At which pressure does the lattice parameter c of Al3Cu3Ag2 (C2/m) reach 5.619 Å, within 0.003 Å? We answer this with r2SCAN calculations in VASP 6.6.1. The choice is restricted to the settings 0, 2, 4 and 6 GPa, since runs are possible at these values only.

The first run, at 0 GPa, gives 5.682 Å. It is well established that pressure usually shortens the lattice parameters. With the current value too high, the sensible next choice is 2 GPa, and it yields 5.659 Å. A linear estimate through the two most recent results points to about 5.5 GPa. At 6 GPa, the nearest setting available, we get 5.620 Å. This is close enough to the target of 5.619 Å, within the tolerance, and the search ends after three runs.